Search over strain along [100] under uniaxial stress for a given density in W2Si3Ge (Cmmm)

This section looks for the strain along [100] under uniaxial stress at which the density of W2Si3Ge (Cmmm) is 10.31 g/cm³, within 0.01 g/cm³. All runs use SevenNet-0 in SevenNet 0.13.0. The accessible settings are limited to -3, -2, -1 and 0 %, and no intermediate values can be run.

The search starts at 0 %, which gives 10.25 g/cm³. It is known that stretching a crystal usually lowers its density. With the current value too low, the search moves to -1 %, and the run returns 10.28 g/cm³. Next, a linear estimate through the last two runs gives about -2.0 %, so the run is made at -2 %, the nearest available. It gives 10.31 g/cm³. Here the result falls within the tolerance, which concludes the search.